**Adjusting biaxial strain in the (0001) plane to reach a chosen static permittivity for LiAlO2 (R-3m)**

Runs with PBEsol in VASP are used to pin down the biaxial strain in the (0001) plane at which the static permittivity of LiAlO2 (R-3m) equals 11.97, to within 0.10. Worth bearing in mind that runs are limited to -2.4, -1.2, 0, +1.2 and +2.4 %.

First run at 0 %: 11.24. As the value is too low and a single run gives no direction, the next run is at +2.4 %. It comes out at 12.93. Drawing a straight line through the last two points puts the target near +1.0 %. We run the nearest available setting, +1.2 %, and get 12.01. Inside the tolerance, so no further runs are needed. Three runs in all.